The question taken up next concerns GaInN2 (P3m1): which biaxial strain in the (11-20) plane gives it a volume per atom of 13.701 Å³, to within 0.050 Å³? It is settled by calculations with PET-OMAD-S in UPET 0.3.1. Calculations are available at -3, -1.5, 0, +1.5 and +3 % and at no other settings.

The search opens with a run at +3 %, which gives 13.951 Å³. So far the result is too high. It is known that stretching a crystal usually gives it more volume, and this points the search toward 0 %. The value there is 13.429 Å³.

According to a straight line through the two most recent results, the target lies at about +1.6 %. Since the nearest setting available is +1.5 %, the next run is made there and gives 13.678 Å³. That is close enough to the target of 13.701 Å³, so no further run is needed.